**Selection of crystals that contain nitrogen by Debye temperature**

The question addressed here is which of 10 crystals that contain nitrogen has a Debye temperature of 172.01 K, within 20.00 K. The Debye temperature is calculated for one candidate at a time with PET-OMAD-S in UPET. For each candidate the volume per atom is known from prior calculations, as set out below.

```
candidate	structure	volume per atom (Å³)
YSc2In2N5	R-3m	12.33
Ga3In3As2N4	P3m1	16.95
TiNb2CN2	Pm	11.11
InBAsN	R3m	14.78
Ta5MoN6	Pmm2	10.51
Al5GaN6	P4/mmm	8.49
SiGePbN4	I2_12_12_1	12.43
Zr2HfCN2	I4/mmm	11.95
Sc4AlInN6	Cm	10.93
KTeCN	Pbcm	25.18
```

The choice of candidates rests on earlier findings for crystals that contain nitrogen, according to which their volumes per atom and Debye temperatures mostly vary in opposite directions.

The initial candidate, Ta5MoN6, gives a value of 560.11 K. This result is too high, so a crystal with a larger volume per atom is taken next: InBAsN, whose volume per atom is 14.78 Å³. It gives 430.23 K. A linear estimate from the last two results puts the target near a volume per atom of 23.27 Å³. Of the candidates still available, KTeCN, at 25.18 Å³, is closest, and its calculation yields 161.38 K. With this value the search is complete, as this crystal meets the requirement.